The aim is to find, among 14 crystals of space group Cm that contain sulfur, a crystal whose formation energy is -0.74 eV/atom within 0.02 eV/atom. We use PBE+D3(BJ) in SIESTA 5.4.2 and calculate one candidate at a time.

Here are the mean nearest-neighbour distances of the candidates, from calculations done before.

```
candidate      mean nearest-neighbour distance (Å)
Al2GaSe2S                                   2.4118
Ga4Se3S                                     2.4362
Al3In3Se4S2                                 2.5078
Ga8TeSe6S                                   2.4681
Mg6Te3Se2S                                  2.6027
GaIn2Se2S                                   2.5484
AlGaInSe2S                                  2.4490
SnSeS                                       2.6563
Mg2Zn2Cd2SO5                                2.0550
Al3Ga2InSe4S2                               2.4322
Mg4Cd2Te3Se2S                               2.6201
Cd6Te3Se2S                                  2.6728
Cd3TeSeS                                    2.6154
AlGa2In3Se4S2                               2.5146
```

Earlier work on crystals of space group Cm that contain sulfur shows that their formation energies mostly grow with their mean nearest-neighbour distances, so the mean nearest-neighbour distance of a candidate is a fair guide to its formation energy.

Our first choice is Al3In3Se4S2, with a result of -0.65 eV/atom. The result is above the target. Next is AlGaInSe2S, with a smaller mean nearest-neighbour distance of 2.4490 Å, which gives -0.66 eV/atom. This is too high, so we go to a crystal with a smaller mean nearest-neighbour distance: Al2GaSe2S, whose mean nearest-neighbour distance is 2.4118 Å. It gives -0.73 eV/atom. This is the crystal we were after, which ends the search after three runs.